## HfMoN2 (P-6m2): finding the biaxial strain in the (0001) plane that gives the wanted maximum zone-centre phonon frequency without LO shift

For HfMoN2 (P-6m2), which biaxial strain in the (0001) plane gives a maximum zone-centre phonon frequency without LO shift of 632.75 cm⁻¹? A result within 7.00 cm⁻¹ counts. We find out with PBE in the unnamed plane-wave code. Keep the available settings in mind. They are -4.5, -3, -1.5 and 0 %, and nothing in between.

We start at -4.5 %. The result is 725.50 cm⁻¹. Since the first setting was at the end of the list and gave a value that is too high, the remaining settings all lie on one side. We take -3 %. The result is 682.83 cm⁻¹. A straight line through the last two runs reaches the target at about -1.2 %. The nearest available setting is -1.5 %. It gives 635.32 cm⁻¹. Good, that is within the tolerance. No more runs are needed.